**Screening of crystals that contain barium for a wanted formation energy**

A formation energy of -1.5910 eV/atom, to within 0.1000 eV/atom, is the aim of a search among 12 crystals that contain barium. Candidates are calculated one at a time with LDA in GPAW.

The volume per atom of each candidate is known from earlier calculations and is listed below.

| candidate | volume per atom (Å³) |
|---|---|
| BaLiSb (P6_3/mmc) | 29.770 |
| BaZrO3 (cubic perovskite) | 14.194 |
| BaCaPb2O6 (P4/mmm) | 14.653 |
| BaZn2P2 (P-3m1) | 20.780 |
| BaCaHf2O6 (P4/mmm) | 13.599 |
| Ba2HfTiO6 (Fm-3m) | 13.127 |
| BaTiO3 (P4mm) | 12.365 |
| Ba2SnS3 (P-3m1) | 28.521 |
| Ba4ZrSnO8 (C2/m) | 15.944 |
| BaCuAs (P-6m2) | 23.518 |
| BaSrPb2O6 (P4/mmm) | 14.839 |
| BaCa2Sb2 (P-3m1) | 36.250 |

It is known from earlier results for crystals that contain barium that the formation energy is mostly higher when the volume per atom is larger. The search is directed accordingly.

As the first candidate, BaZrO3 is calculated, and its formation energy comes out as -3.6838 eV/atom.

Too low a value is obtained, so the search moves to a larger volume per atom. For Ba2SnS3, with 28.521 Å³, the result is -1.6099 eV/atom.

This crystal matches the target of -1.5910 eV/atom, and the search is stopped.